Which of 8 films that contain aluminium has a band gap of 1.9 eV, within 0.1 eV? The band gap is calculated for one candidate at a time with PBE in VASP. The mean nearest-neighbour distance of each candidate is known from earlier calculations and is listed in the following table.

| candidate | crystal structure | film | mean nearest-neighbour distance (Å) |
|---|---|---|---|
| Al3SbAs2(100) | I-4m2 | 4.2 Å | 2.46 |
| Al3InCu2(110) | Fmm2 | 6.5 Å | 2.57 |
| AlGaSbAs(11-20) | R3m | 8.5 Å | 2.53 |
| AlGa2InAs4(11-20) | R3m | 6.2 Å | 2.50 |
| Al2O3(0001) | R-3c | 8.7 Å | 1.81 |
| AlNiPdBi(110) | Pmn2_1 | 10.5 Å | 2.54 |
| GaAl3N4(11-20) | P3m1 | 4.7 Å | 1.84 |
| Al3Ag2(001) | C2/m | 15.0 Å | 2.69 |

For films that contain aluminium, earlier results indicate that the band gap is mostly smaller when the mean nearest-neighbour distance is larger. The search makes use of this.

1. For AlNiPdBi(110), the first candidate, the band gap comes out as 0.0 eV.
2. Since the result is too low, the next candidate should have a smaller mean nearest-neighbour distance. We choose GaAl3N4(11-20), with 1.84 Å, and obtain 1.7 eV.
3. A linear estimate from the last two results places the target near a mean nearest-neighbour distance of 1.76 Å. The closest remaining candidate is Al2O3(0001) (1.81 Å), which yields 4.7 eV.

The search ends here without a match for the target of 1.9 eV. The results obtained so far, read alongside the guiding rule, indicate that the wanted crystal should have a mean nearest-neighbour distance between 1.81 Å and 1.84 Å. No candidate that remains untried has a mean nearest-neighbour distance in this interval. Of the crystals computed, GaAl3N4(11-20) came closest, with a value of 1.7 eV.